Which strain along a shortest lattice vector under uniaxial stress gives BiSbSe3 (single layer) a film height of 6.91 Å, allowing 0.01 Å? The answer comes from calculations with PBEsol, run in GPAW 26.7.0. Runs can only be done at -2, -1, 0, +1 and +2 %. Nothing in between is available.

Starting at +2 %, the calculation returns 6.86 Å. Run 1 was at an end of the available range. The value was too low. The search continues on the one remaining side. Setting 0 % gives 6.92 Å. This meets the tolerance, which ends the search after two runs. Interpolation puts the setting for exactly 6.91 Å at roughly +0.33 %.